Aim of this experiment: find, among 10 crystals that contain barium, one with a formation energy of −2.3045 eV/atom (tolerance 0.1000 eV/atom). Method: TPSS in VASP 6.6.1, one candidate after the other.

We begin from values obtained in earlier calculations. The volume per atom of each candidate is shown below.

| candidate | structure | volume per atom (Å³) |
|---|---|---|
| BaSrHfTiO6 | Pmm2 | 13.5 |
| BaCaHf2O6 | Amm2 | 14.2 |
| Ba2LaTaO6 | P4/mmm | 16.8 |
| BaPtGe | P-6m2 | 26.5 |
| Ba2AlOsO6 | Fm-3m | 12.5 |
| BaAs2 | P6/mmm | 28.6 |
| BaSb2 | P6/mmm | 36.1 |
| Ba2ZnN2 | I4/mmm | 22.5 |
| BaGaCuP2 | I-4m2 | 20.5 |
| BaSrH4 | P4/mmm | 18.8 |

For crystals that contain barium, earlier results indicate that the formation energy is mostly higher when the volume per atom is larger. The next candidate is chosen with this in mind. Run 1: Ba2ZnN2, which gives −0.4817 eV/atom. We are above the target and go to a smaller volume per atom: the calculation for Ba2AlOsO6, with a volume per atom of 12.5 Å³, yields −2.3490 eV/atom. This value matches the target of −2.3045 eV/atom, so the crystal is the one sought, and we stop here.